Which of these 11 films that contain arsenic has an ionisation energy of 5.583 eV, give or take 0.040 eV? One candidate at a time, HSE06@PBE calculations in GPAW 26.7.0 answer that. Structures came from an earlier relaxation with LDA.

Earlier calculations give the band gap of every candidate, listed below.

| candidate | crystal structure | film | band gap (eV) |
|---|---|---|---|
| GaAs(10-10) | wurtzite | 10.3 Å | 1.67 |
| Al2Ga2In2As5N(11-20) | – | 8 Å, N at the surface | 1.55 |
| In3AsP2(110) | – | 12 Å, As at the surface | 1.64 |
| Ga2SbAs(110) | – | 9 Å, As at the surface | 1.13 |
| Ga3AlAs4(010) | Cm | 4.0 Å | 2.52 |
| Al2In2As3P(010) | Cm | 8.2 Å | 1.86 |
| AlGa2In2As5(010) | Cm | 8.2 Å | 1.67 |
| Al2Ga2In2As5P(11-20) | – | 8 Å, P at the surface | 1.74 |
| AlGaInAs3(11-20) | P3m1 | 8.1 Å | 1.69 |
| B6AsP2N3(10-10) | P31m | 13.0 Å | 0.68 |
| LiAsO3(11-20) | R-3 | 9.6 Å | 4.78 |

Among films that contain arsenic, a larger band gap mostly goes with a higher ionisation energy, at least in earlier results. That is a useful guide here. I began with AlGa2In2As5(010) and got an ionisation energy of 5.388 eV. The value falls short, so the choice falls on Al2In2As3P(010), which has a larger band gap of 1.86 eV. It gives 5.602 eV. It falls within the tolerance, so the crystal has been found.